The target is a minimum direct gap of 2.85 eV for SiGeO4 (C2/m), with an accepted deviation of 0.01 eV. The required pressure is found from a series of vdW-DF-cx calculations in SIESTA 5.4.2. The geometries are those obtained from an earlier relaxation with PBEsol. Calculations can be performed only at 0, 1.5, 3 and 6 GPa.

The initial setting is 0 GPa, for which the calculation gives 2.78 eV.

With the first run made at a limit of the range and its value too low, settings on only one side are left for consideration. 1.5 GPa is selected next. The result is 2.85 eV.

The search therefore ends, the target of 2.85 eV having been reached within the tolerance after two runs.